### The density of InAu2Pd (P4/mmm) as a function of biaxial strain in the (001) plane, with a search for a target value

I look for the biaxial strain in the (001) plane at which the density of InAu2Pd (P4/mmm) comes to 15.04 g/cm³, within 0.01 g/cm³, using PBEsol in VASP. Only the settings -3, -2, -1 and 0 % can be calculated here.

Starting at 0 %, I get 15.00 g/cm³. The value so far is too low. Since stretching a crystal usually lowers its density, I moved to −1 %, which gave 15.04 g/cm³. With this, the search is done. The result is within the tolerance, and it took two runs.